## Which of the crystals of space group I-4m2 has the wanted minimum direct gap

The question is which of these 10 crystals of space group I-4m2 has a minimum direct gap of 1.995 eV, within 0.080 eV. The minimum direct gap is calculated with GFN1-xTB in tblite 0.8.0, one candidate at a time. Earlier calculations give the mean nearest-neighbour distance for every candidate, listed below.

```
candidate  mean nearest-neighbour distance (Å)
ZrSi6C7                                  1.958
Si6GeC7                                  1.942
Si6PbC7                                  1.957
Si5Ge4C                                  2.332
Si9Sn                                    2.434
Si4GeC5                                  1.944
B7P2N5                                   1.666
Si4Ge5Pb                                 2.499
Si4PbC5                                  1.964
Si5Ge                                    2.429
```

The choice follows a trend seen in earlier results for crystals of space group I-4m2: those with a larger mean nearest-neighbour distance mostly have a smaller minimum direct gap.

1. Starting with Si5Ge4C, the calculated minimum direct gap is 0.245 eV.
2. That is too low, so the next pick has a smaller mean nearest-neighbour distance: Si4GeC5, with 1.944 Å. It gives 2.292 eV.
3. A straight line through the last two results puts the target at a mean nearest-neighbour distance of about 2.000 Å. Of the remaining candidates, Si4PbC5 comes closest with 1.964 Å, and it gives 1.952 eV.

That result is within the tolerance of the target, so this is the crystal the search was after.